# Target density: a search over crystals of space group R-3m

Target: a density of 5.03 g/cm³, within 0.20 g/cm³. Candidates: 11 crystals of space group R-3m. Each is calculated with LDA in VASP, one at a time. The mean atomic mass of each candidate is already known. It is listed below.

| candidate | mean atomic mass (u) |
|---|---|
| SrCdO2 | 58.0 |
| BeAl | 18.0 |
| Nb4VN5 | 49.3 |
| TaNbC2 | 74.5 |
| La2CF | 77.2 |
| TiVC2 | 30.7 |
| LiGaO2 | 27.2 |
| Sc3InN4 | 38.2 |
| Sr2CuBrO2 | 58.4 |
| Hf2Al3Ir | 105.0 |
| NbCrN2 | 43.2 |

In earlier results for crystals of space group R-3m, mean atomic mass and density mostly rise together. We pick candidates with this in mind.

The first candidate is Nb4VN5. Its density comes out at 8.23 g/cm³. To bring the value down, a crystal with a lower mean atomic mass is chosen. This is BeAl (18.0 u), which gives 2.40 g/cm³. From a straight line through the last two points, the target lies near a mean atomic mass of 32.1 u. We take TiVC2, at 30.7 u, and get 5.61 g/cm³. A linear estimate from the last two results gives a mean atomic mass of about 28.4 u. The closest remaining candidate is LiGaO2 (27.2 u), which gives 5.28 g/cm³. Result: none found. The search rule and the data collected place the mean atomic mass of the wanted crystal between 18.0 u and 27.2 u. Every candidate not yet tried lies outside this range. The closest value was LiGaO2's, at 5.28 g/cm³.